In this part I wanted to find out which of 13 crystals of space group P-6m2 has a density of 3.11 g/cm³, within 0.30 g/cm³. I calculated the density for one candidate at a time with PBE in VASP.

Since the mean atomic mass was already available for all candidates, I collected it in this table.

```
candidate  mean atomic mass (u)
LuYIr6B3C                 121.8
TiNb3C2N2                  47.3
Na2LiSbO4                  29.8
CaScSiH                    28.5
Na2SeO                     35.2
HgCdTe2                   142.1
CoCu6Pt                    79.4
InBC                       45.9
Cu6AgPt                    85.5
HfNb2VN4                   58.9
TaNb4P5                    70.7
Lu2BeP2S                   75.5
YHSe                       56.3
```

My choice was guided by a trend in earlier results for crystals of space group P-6m2: those with a higher mean atomic mass mostly also have a higher density. I began the search with LuYIr6B3C and obtained 15.08 g/cm³. Since the result was above the target, I moved to a lower mean atomic mass and tried CaScSiH (28.5 u), which gave 2.46 g/cm³. A linear estimate from the last two results pointed to a mean atomic mass of about 33.3 u. I picked Na2SeO, with 35.2 u, as the closest remaining crystal and obtained 2.96 g/cm³. This crystal is the one I was looking for, so the search ended there.